Goal: find the biaxial strain in the (001) plane that brings the mean nearest-neighbour distance of TiWO4 (I-4m2) to 2.01 Å, give or take 0.01 Å. Method: r2SCAN, code: GPAW. The setup allows runs at -1.5, 0, +1.5 and +3 % and at nothing in between.

Starting point: 0 %, which gives 1.95 Å. The value so far is too low. Since stretching a crystal usually moves its atoms apart, the next setting to try is +1.5 %, which gives 1.98 Å. The linear estimate from the two latest results is about +3.0 %. At +3 %, the nearest available setting, the result is 2.01 Å. The result lies within the tolerance, and we stop the search at this point.

The table below collects every run mentioned so far, kept in the order it was carried out.

```
strain (%)  mean nearest-neighbour distance (Å)
0                                          1.95
1.5                                        1.98
3                                          2.01
```